# Which pressure sets the lattice parameter a of TaNbCo5Ru (Pmm2) to a given value

For TaNbCo5Ru (Pmm2), I searched for the pressure that gives a lattice parameter a of 3.6117 Å within 0.0020 Å, using PBEsol in VASP. There are no runs outside 0, 2.5, 5 and 7.5 GPa, so intermediate settings cannot be checked.

A first run at 0 GPa yields 3.6334 Å. The last value is too high, and pressure usually shortens the lattice parameters. The next setting is therefore 2.5 GPa, with a result of 3.6225 Å.

The last two runs, joined by a straight line, reach the target at roughly 5.0 GPa. At 5 GPa, the nearest possible setting, the result is 3.6122 Å. That is within the tolerance of the target, so the search stops here after three runs.